Target: a volume per atom of 13.318 Å³ within 0.300 Å³. Candidates: 13 crystals of four elements. Calculations: MACE-MPA-0, MACE 0.3.16, one at a time. Already available for all candidates is the mean atomic mass:

| candidate | structure | mean atomic mass (u) |
|---|---|---|
| Zr4Ti3VSi8 | Pm | 49.01 |
| Sr3HfTi2O9 | Cmmm | 45.41 |
| Sr2AgIO6 | Fm-3m | 50.60 |
| LaHfCoAu | Amm2 | 143.33 |
| NiPtSiGe | P2_1/m | 88.62 |
| Ba2ScTaO6 | Amm2 | 59.66 |
| Zr3Ru2MoSi3 | Amm2 | 72.89 |
| Sr3ZrSn2O9 | Cmmm | 49.03 |
| LiLaSn2O6 | I-42m | 47.93 |
| HgPb3Te2S2 | P4/mmm | 142.69 |
| Ga2CuSiN4 | P-6m2 | 35.89 |
| MgSc2Si2O8 | P-3c1 | 22.95 |
| LaTaPb2O6 | P4/mmm | 83.03 |

For crystals of four elements, earlier results indicate that mean atomic mass and volume per atom mostly rise together: a higher mean atomic mass usually means a larger volume per atom. The next candidate is picked on this basis. For Zr3Ru2MoSi3, the first candidate, the volume per atom is 16.291 Å³. Too high, so a crystal with a lower mean atomic mass is next: Sr2AgIO6, with mean atomic mass 50.60 u. It gives 14.755 Å³. Estimate (straight line, last two results): mean atomic mass of 29.75 u. Remaining candidate closest to it: Ga2CuSiN4, 35.89 u. Result: 10.481 Å³. The linear estimate for the mean atomic mass is about 45.65 u, and of the remaining candidates Sr3HfTi2O9 comes nearest, with 45.41 u. It gives 12.914 Å³. Linear estimate from the last two results: mean atomic mass about 46.99 u. Closest remaining candidate: LiLaSn2O6, at 47.93 u. Result: 13.044 Å³. This crystal is the one sought, and the search ends.